For Al4As3P (Pmm2), we searched for the biaxial strain in the (001) plane at which the minimum direct gap equals 1.765 eV to within 0.007 eV, using r2SCAN as implemented in GPAW. The setting can take only the values 0, +0.75, +1.5 and +2.25 %, and no other values were available for the calculations.

The first run, at 0 %, gives 1.779 eV. Because the first run was made at an extreme setting and its value came out too high, the search can move in one direction only. With +0.75 %, the result is 1.744 eV. None of the settings reaches the target of 1.765 eV within the tolerance. It lies between the results for the neighbours 0 % and +0.75 %. Of these, 0 % is closer, giving 1.779 eV, and a straight line between the two results reaches the target at about +0.30 %.